The question is which thickness of a film with (100) faces brings the electron affinity of MgZnO2 (Pmn2_1) to 3.33 eV, within 0.01 eV. Each run uses PW91 in SIESTA. Before these calculations, each structure was relaxed with PBEsol. Runs can be made at 4.9, 6.5, 8.2 and 9.8 Å and at no other settings.

The search starts at 8.2 Å and gets 3.36 eV. This is above the target. To find the direction, a second run follows at 6.5 Å, giving 3.32 eV. That meets the target of 3.33 eV within tolerance. The search stops here, after two runs.